This example asks at which share of Si replaced by Sb the lattice parameter c of PdPtSi2 (Pmn2_1) equals 6.202 Å, to within 0.030 Å. We answer it by calculations in VASP 6.6.1 with r2SCAN. Calculations are available only at the following settings: 0, 6.25, 12.5 and 25 %.

At 6.25 %, the first calculation gives 6.061 Å. Too low, then. One result alone does not show the direction, so the next run is at 0 %. The result is 6.014 Å. If we draw a straight line through the last two results, it meets the target near 25.0 %. We run at 25 %, the closest setting available, and obtain 6.249 Å. The results at 6.25 % and 25 % enclose the target. We therefore run at 12.5 %, in between, and get 6.123 Å. No available setting meets the target. The neighbouring settings 12.5 % and 25 % give results on either side of 6.202 Å, yet both fall outside the tolerance. The nearest is 25 %, with 6.249 Å, and linear interpolation between the two places the target at about 20.3 %.